**Mean nearest-neighbour distance of TaNbP2 (P-6m2) as a function of pressure**

A series of PBE calculations with CP2K was used to identify the pressure at which the mean nearest-neighbour distance of TaNbP2 (P-6m2) comes to 2.515 Å, within 0.003 Å. Calculations are available only at the following settings: 0, 4, 8 and 16 GPa.

At 0 GPa, the calculation gives 2.544 Å. It is known that pressure usually brings the atoms closer together. As the value so far was too high, the search moved to 4 GPa, where the result was 2.528 Å.

A linear estimate from the last two results places the target near 7.2 GPa. At the closest available setting, 8 GPa, we obtain 2.514 Å. The result is within the tolerance, so no further runs were required.